Task: among 10 crystals of four elements, find one with an effective hole mass of 0.10 mₑ (tolerance 0.01 mₑ). Method: LDA, in CP2K, one candidate per run.

Minimum direct gap of the candidates, from earlier calculations:

```
candidate,structure,minimum direct gap (eV)
Al2BAs2P,I-4m2,1.01
Al7SbAs5P,R3m,0.84
Mg2ZnCdS4,I-42m,2.11
Mg6CdTe5Se2,R3m,1.20
AlGaSbAs,I2_12_12_1,0.79
Al5SbAs2P2,R3m,0.79
Al2GaIn3P6,P3m1,0.75
Al3In2BN6,Cm,1.83
Sc2AlGaSe6,R3,1.16
Ga5SbAs2P2,Imm2,0.45
```

Earlier results for crystals of four elements show that those with a larger minimum direct gap mostly have a larger effective hole mass. This guides the choice among the candidates.

1. First, Mg6CdTe5Se2. Result: 0.35 mₑ.
2. Too high, so a crystal with a smaller minimum direct gap is next: Ga5SbAs2P2, with minimum direct gap 0.45 eV. It gives 0.10 mₑ.

The result matches the target 0.10 mₑ, so this is the crystal looked for. The search stops after two runs.